Question: at which pressure does the lattice parameter a of ZnGeAsN (P3m1) reach 3.409 Å, within 0.005 Å? The answer is obtained from PBEsol calculations in SIESTA. Calculations are available only at 0, 2.5, 5 and 7.5 GPa.

At 0 GPa, the calculation yields 3.513 Å. The result is too high. The next setting, 2.5 GPa, was taken on the side indicated by the fact that pressure usually shortens the lattice parameters. It gave 3.477 Å. By a linear estimate from the two latest runs, the target lies at about 7.2 GPa. The run is made at 7.5 GPa, the nearest possible setting, and gives 3.412 Å. This satisfies the tolerance for the target value 3.409 Å, and the search ends after three runs.